To establish the biaxial strain in the (0001) plane that gives MnSbS3 (R-3) a minimum direct gap of 1.096 eV (tolerance 0.003 eV), a series of HSE06 calculations was performed with the unnamed code. The crystal structures used in these calculations had previously been relaxed with rVV10. Runs are available at -2.4, -1.6, -0.8 and 0 % and at no other settings.

An initial calculation at 0 % returned 1.035 eV.

The result at the limiting setting was too low, which left a single direction open for the search. The value obtained with −1.6 % was 1.094 eV.

With this value inside the tolerance, the search was concluded.